**Screening crystals that contain phosphorus by band gap**

The task: among 10 crystals that contain phosphorus, find one with a band gap of 0.434 eV, within 0.050 eV. Each candidate is calculated in turn with PBE in GPAW with local orbitals. Each crystal structure was first relaxed with PBEsol, then used in these calculations.

Known beforehand is the mean atomic mass of each candidate:

| candidate | structure | mean atomic mass (u) |
|---|---|---|
| Al2SbP | R3m | 51.7 |
| In4Sb3P | P-43m | 106.9 |
| AlInBiP | Pmm2 | 95.4 |
| In4Sb3P | Cm | 106.9 |
| LiZnP | half-Heusler | 34.4 |
| TaP | NiAs type | 106.0 |
| Al4SbAsP2 | Pm | 45.8 |
| Al4In4Bi4AsP3 | Imm2 | 98.2 |
| GaAlP2 | P-4m2 | 39.7 |
| GaInSbP | I2_12_12_1 | 84.3 |

Among crystals that contain phosphorus, a higher mean atomic mass mostly goes with a smaller band gap. Earlier results show this. We use it to pick the next candidate. For AlInBiP, the first candidate, the calculation gives 0.000 eV. Below target, so the search turns to a lower mean atomic mass. Al2SbP has 51.7 u and gives 0.417 eV. This is within the tolerance. It is the crystal we were looking for.